The task is to find a crystal with an effective hole mass of 0.654 mₑ among 12 crystals that contain carbon. A result within 0.030 mₑ counts. We run LAK in VASP, one candidate at a time. A note on structures. These were relaxed with r2SCAN before the calculations here.

From earlier calculations, we have the following values of minimum direct gap.

```
candidate,structure,minimum direct gap (eV)
ScAuC,P6_3mc,0.54
Si6SnC7,R3m,3.11
SiC,R3m,4.10
TiSi4C5,R3m,1.60
Pb2CBr2O3,P4/mbm,3.47
Cd2AgCCl,P4/mmm,1.26
ZrSi4C5,R3m,1.10
HfSi3C4,P3m1,1.82
Si6GeC5,P31m,2.26
SnH5CI3N2,Amm2,1.03
SnC,P6_3mc,1.45
SnP2H5CI3,Amm2,1.61
```

For crystals that contain carbon, past results show a trend. When the minimum direct gap is larger, the effective hole mass is mostly larger as well. We let this guide the search.

Our first calculation is for Si6GeC5. It gives 0.527 mₑ. To bring the value up, the next candidate has a larger minimum direct gap: Si6SnC7 (3.11 eV). The result is 0.634 mₑ. This crystal is the one we were looking for.